Target: a strain normal to the plane of 0.35 % for Ge3Sn3N8 (P-6), with a tolerance of 0.08 %. We vary the biaxial strain in the (0001) plane and calculate each case with PET-MAD-S 1.6 in UPET 0.3.1. Only -2.4, -1.2, +1.2 and +2.4 % are possible settings for a run here.

The first calculation is at +2.4 %, and it gives -0.85 %.

We are too low at the moment. We know that a crystal that is stretched in a plane usually gets thinner across it. That points to -1.2 %, which gives 0.37 %. That is inside the tolerance. No further runs are needed.